Which of 8 crystals of space group P-43m that contain antimony has an effective electron mass of 0.67 mₑ, within 0.07 mₑ? The effective electron mass is calculated with PBEsol in VASP 6.6.1, one candidate at a time. Each candidate's band gap is already known from earlier calculations, as listed below.

| candidate | band gap (eV) |
|---|---|
| Nb4Fe3RuSb4 | 0.4 |
| Al3InSb4 | 0.8 |
| Li4Zn4SbP3 | 0.4 |
| Ti4CoIr3Sb4 | 0.9 |
| Nb4Fe4Sb3As | 0.5 |
| Nb4Fe4SbAs3 | 0.5 |
| Zr4CoIr3Sb4 | 1.3 |
| Hf4CoIr3Sb4 | 1.2 |

Earlier results for crystals of space group P-43m that contain antimony show that those with a larger band gap mostly have a larger effective electron mass. This guides the choice of candidate.

The first candidate is Al3InSb4, with an effective electron mass of 0.12 mₑ.

Since the value is too low, Ti4CoIr3Sb4 is tried next for its larger band gap of 0.9 eV. It gives 0.64 mₑ.

That matches 0.67 mₑ within the tolerance. The search stops after two runs.